# Screening crystals of space group C2/m by band gap

Among 8 crystals of space group C2/m, one with a band gap of 1.075 eV is sought, within 0.040 eV. The candidates are calculated one by one with SCAN in VASP. The crystal structures were relaxed with PBE+D3(BJ) before these calculations. The mean atomic mass is already known for each candidate. It is listed below.

```
candidate  mean atomic mass (u)
ZrHf2S6                   71.17
Ta2Se3S2                  94.70
Sb4Te3S3                  96.60
InTe                     121.21
InAuCl4                   75.60
Sb6Te8S                  118.89
InSe                      96.90
InCuBr4                   83.00
```

The choice of candidate relies on earlier results for crystals of space group C2/m. In those results, the band gap is mostly smaller where the mean atomic mass is higher.

First, Sb4Te3S3 is calculated. It gives 0.000 eV. The result is below the target. The next candidate should have a lower mean atomic mass. That is ZrHf2S6, at 71.17 u, which gives 1.052 eV. This crystal is the one that was searched for.